For Sn5SbAs6 (Cm), we search for the biaxial strain in the (100) plane that brings the density to 6.091 g/cm³, allowing a deviation of 0.007 g/cm³. All runs use PBE in the unnamed plane-wave code. Only the following settings are available for runs: -1, -0.5, 0, +0.5 and +1 %.

The run at 0 % comes first and gives 6.157 g/cm³. Our current result is too high. We know that stretching a crystal usually lowers its density, and this tells us to move to +0.5 %. There the value is 6.124 g/cm³. The linear estimate from the last two runs is about +1.00 %. The nearest setting we can use is +1 %, and it yields 6.090 g/cm³. That is within the tolerance, and the search is complete.

Here is the full list of runs from this exercise, kept in the order of calculation.

| strain (%) | density (g/cm³) |
|---|---|
| 0 | 6.157 |
| 0.5 | 6.124 |
| 1 | 6.090 |